### Adjustment of share of Ni replaced by Pt toward a set shear modulus for AlNi (CsCl type)

The shear modulus of AlNi (CsCl type) was to be brought to 68 GPa, within 2 GPa, by choosing the share of Ni replaced by Pt. Each run used PBEsol in VASP. Runs were possible only at 0, 25, 50 and 75 %.

A first calculation at 75 % returned 44 GPa. Since the opening run sat at the edge of the available settings and came out too low, only one direction was left to search. 25 % followed and returned 68 GPa. This was within the tolerance, and the search for 68 GPa ended after two runs.